### On the strain along [1-100] under uniaxial stress required for a given density of Co3Mo (P6_3/mmc)

Which strain along [1-100] under uniaxial stress brings the density of Co3Mo (P6_3/mmc) to 10.27 g/cm³, within 0.01 g/cm³? Calculations with PBEsol in the unnamed plane-wave code can answer this. The available settings are limited to -3, -2, -1 and 0 %, so the answer has to be taken from among these.

At 0 %, the calculation gives 10.22 g/cm³.

At this point the result is too low. It is known that stretching a crystal usually lowers its density, so the search moves to −1 %. This gives 10.27 g/cm³.

This meets the target within the tolerance. The search is complete after two runs.